Adjustment of the lattice parameter c of ZnCdSeS (P3m1) by variation of pressure

The target is a lattice parameter c of 6.6319 Å ± 0.0080 Å for ZnCdSeS (P3m1). The pressure is varied, and each setting is evaluated with Stillinger-Weber in LAMMPS. Only the settings 0, 2, 4 and 6 GPa can be used for the runs.

At 6 GPa, the first calculation yielded 6.4700 Å. It is known that pressure usually shortens the lattice parameters. Because the current value is too low, 4 GPa was chosen next, and it yielded 6.5187 Å. A linear estimate from the last two results places the target near -0.6 GPa. The closest available setting is 0 GPa, which gave 6.6295 Å. This lies within the tolerance, and the search was completed.